This search looks among 16 crystals of three elements for one with a minimum direct gap of 1.777 eV, within 0.200 eV. Candidates are calculated one by one with HSE06 in VASP. The mean atomic mass is known for all candidates. It is listed below.

```
candidate              mean atomic mass (u)
LaCuO2 (R-3m)                         58.61
MgBe2As2 (P-3m1)                      38.43
W3MoO12 (I4mm)                        52.47
Si3Ge3N8 (R3)                         29.59
NbRuBi (half-Heusler)                134.32
Mg2TeS (R-3m)                         52.07
ScAlO3 (R-3c)                         23.99
BaSnF6 (R-3m)                         46.25
HgZnTe2 (I-42d)                      130.29
SnSiO4 (I-4)                          35.13
Ba2AuAs (Heusler)                    136.64
Ge2Bi2Te5 (Cm)                       133.47
Ca2SnO4 (Pbam)                        37.55
ZnGeO3 (Amm2)                         37.20
CsNO3 (R3m)                           38.98
AlAgO2 (R-3m)                         41.71
```

Among crystals of three elements, a higher mean atomic mass mostly goes with a smaller minimum direct gap. This follows from earlier results and guides the search.

1. First, ZnGeO3 is calculated. The result is 3.371 eV.
2. The result is above the target. The next choice is W3MoO12, with a higher mean atomic mass of 52.47 u. It gives 1.466 eV.
3. The last two results, on a straight line, put the target near 49.98 u in mean atomic mass. The nearest remaining candidate, Mg2TeS (52.07 u), gives 1.810 eV.

This is the crystal we were looking for. No more candidates are needed.